### Search over pressure for a target lattice parameter b of TiNbMo4 (P2/m)

It is to be determined at which pressure the lattice parameter b of TiNbMo4 (P2/m) is 4.3979 Å, with a tolerance of 0.0020 Å. PET-OMAD-S calculations in UPET are used for this. Runs are possible at 0, 1.5, 3 and 6 GPa and at no other settings.

A first run was made at 0 GPa, giving 4.4165 Å. The value obtained so far is too high. Since pressure usually shortens the lattice parameters, the next run is made with 1.5 GPa, which gives 4.4069 Å. Drawing a straight line through the last two results gives about 2.9 GPa for the target. At 3 GPa, the nearest setting available, 4.3976 Å was found. The value is accepted, since it falls within the tolerance of the target. The search ends after three runs.